### Screening crystals that contain silicon for a specified effective hole mass

Sought: one of 11 crystals that contain silicon with an effective hole mass of 0.589 mₑ, within 0.050 mₑ. Candidates are calculated one at a time with AM05 in VASP. Structures were relaxed beforehand with r2SCAN.

Values of the band gap, taken from earlier calculations, are listed for all candidates.

| candidate | structure | band gap (eV) |
|---|---|---|
| SiGeO4 | P-42_1m | 3.166 |
| SiCN2 | Pmn2_1 | 1.516 |
| TiSi2GeO8 | C2 | 4.418 |
| Si8Ge7C | C2 | 0.313 |
| Ag2SiTe3 | Cmc2_1 | 0.447 |
| SiC | R3m | 1.842 |
| Si4Ge5Sn | I-4 | 0.544 |
| Cs2SiCl3F3 | Fmm2 | 4.771 |
| BeAl2SiAs4 | I-42m | 1.126 |
| Si2Ge3SnN8 | Pm | 2.324 |
| ZrSi2GeO8 | C2/m | 2.953 |

The choice is guided by earlier results for crystals that contain silicon: a larger band gap usually comes with a larger effective hole mass.

The first candidate is Ag2SiTe3, with an effective hole mass of 0.500 mₑ. The value lies below the target, so BeAl2SiAs4 is chosen for its larger band gap, 1.126 eV. It yields 0.242 mₑ. BeAl2SiAs4 gives a result further from the target, contrary to the rule of thumb. So more than band gap matters. Because the last result is too low, the next choice is SiCN2, a crystal with a larger band gap (1.516 eV). It gives 0.571 mₑ. The result is within the tolerance. This crystal is the one sought, found after three runs.